The aim is to find which of 14 crystals that contain vanadium has a longitudinal speed of sound of 9.017 km/s within 0.100 km/s. Calculations with MACE-MPA-0 in MACE treat the candidates one after the other. For each candidate, the volume per atom is known from earlier calculations, as the following table shows.

```
candidate  structure  volume per atom (Å³)
Zr3VN4          Cmmm                  11.4
VMnP2          P-3m1                  12.7
Zr4VCr2N7       C2/m                  10.9
VWCN            Pmm2                   9.6
ZrVC2            R3m                  13.8
VNiPt         P4/nmm                  15.1
V2MnFe        P4/mmm                  11.8
VW2Si5Ge          Cm                  13.5
TaVBe2B2       P-6m2                   9.2
Ti4VCN4         Immm                   9.4
VO2           rutile                  10.3
Zr2VCN2         I4mm                  11.6
TaNbVC3         I4mm                  10.7
VWN2           P-3m1                   9.5
```

The choice of candidates follows a trend seen in earlier results for crystals that contain vanadium. In these, a larger volume per atom usually comes with a lower longitudinal speed of sound.

ZrVC2 comes first, with a calculated longitudinal speed of sound of 7.077 km/s. Since the result is too low, the next candidate has a smaller volume per atom. Zr4VCr2N7 (10.9 Å³) gives 7.213 km/s. This is too low, so we turn to a crystal with a smaller volume per atom: TaVBe2B2, with a volume per atom of 9.2 Å³, gives 8.947 km/s. This crystal is therefore the one we look for, and the search ends.